Density of Zn6WMoN8 (Pm) as a function of biaxial strain in the (010) plane

Calculations with r2SCAN in VASP 6.6.1 were used to determine the biaxial strain in the (010) plane at which the density of Zn6WMoN8 (Pm) reaches 6.674 g/cm³, within 0.006 g/cm³. No settings other than 0, +0.5, +1 and +1.5 % were considered in the calculations.

At +1.5 %, the first run yields 6.563 g/cm³.

The next run used +0.5 %, which gave 6.639 g/cm³. This setting was chosen on the side indicated by physics, since stretching a crystal usually lowers its density and the preceding value was too low.

The last two runs, joined by a straight line, place the target at about +0.04 %. At 0 %, the nearest setting available, 6.674 g/cm³ is obtained.

The deviation from the target is within the tolerance. The search was therefore closed.